# Maximum atomic spin moment across films with (110) faces that contain silicon: a screening study

This search covers 13 films with (110) faces that contain silicon, and the aim is a maximum atomic spin moment of 0.419 μB within 0.100 μB. Candidates are calculated one by one with PBEsol in VASP.

Listed below is the mean nearest-neighbour distance of every candidate, as obtained in earlier calculations.

```
candidate           crystal structure                     film  mean nearest-neighbour distance (Å)
VPtSi(110)               half-Heusler                    4.1 Å                                 2.39
VNi2RuSi4(110)                      –    8 Å, V at the surface                                 2.40
CeAlSi(110)                    I4_1md                    4.4 Å                                 2.61
Fe2Pt3Si(110)                       –  11 Å, Si at the surface                                 2.60
HfCoIrSi2(110)                   Cmme                    4.8 Å                                 2.34
VNiSi(110)               half-Heusler                    5.7 Å                                 2.29
Fe2NiSi(110)                    F-43m                    3.9 Å                                 2.36
CoSi(110)                   CsCl type                    9.7 Å                                 2.32
Ti4Co5Si6(110)                      –   9 Å, Ti at the surface                                 2.29
CoWSi(110)                          –    8 Å, W at the surface                                 2.31
CrCo2Si(110)                  Heusler                    7.9 Å                                 2.33
V2Ni3Pt3Si3Ge(110)                  –    7 Å, V at the surface                                 2.36
CdCoIrSi(110)                    P4mm                    4.0 Å                                 2.40
```

Among films with (110) faces that contain silicon, a larger mean nearest-neighbour distance has mostly gone with a larger maximum atomic spin moment in earlier results. The choice of candidates follows this trend.

The first candidate is Ti4Co5Si6(110), with a maximum atomic spin moment of 0.058 μB. Too low. Next comes CrCo2Si(110), whose mean nearest-neighbour distance is larger, at 2.33 Å, and its result is 2.563 μB. This is too high, so a crystal with a smaller mean nearest-neighbour distance is next: CoWSi(110), with 2.31 Å. It gives 0.279 μB. A straight line through the last two results puts the target at a mean nearest-neighbour distance of about 2.31 Å. Of those left, CoSi(110) comes nearest (2.32 Å), and it gives 0.503 μB. This crystal is the one the search was looking for, found after four runs.